This search covers 9 crystals of space group Pm. It looks for a minimum direct gap of 1.438 eV, within 0.050 eV. Each run is a PBEsol calculation in Quantum ESPRESSO for a single candidate. Known values of the formation energy from earlier calculations are listed for all candidates.

| candidate | formation energy (eV/atom) |
|---|---|
| LaScInBiO6 | -2.355 |
| Si8GeSnC10 | -0.044 |
| ZnCd4HgTe6 | -0.321 |
| Al2GaInP4 | -0.428 |
| CsLiH2O2 | -1.401 |
| Li2TeH2O | -0.946 |
| LaYScBiO6 | -2.829 |
| NaAuH2S2 | -0.332 |
| Na2TeH2O | -0.847 |

Earlier results for crystals of space group Pm show a trend. Those with a higher formation energy mostly have a smaller minimum direct gap. This guides the choice of candidates. Run 1: ZnCd4HgTe6. Result: 0.371 eV. The last result is too low. A crystal with a lower formation energy is next. This is CsLiH2O2, with a formation energy of -1.401 eV/atom. It gives 3.049 eV. The last two results define a straight line. It reaches the target near a formation energy of -0.751 eV/atom. Na2TeH2O is the nearest candidate left, at -0.847 eV/atom. It gives 1.452 eV. This crystal is the one sought. The search ends after three runs.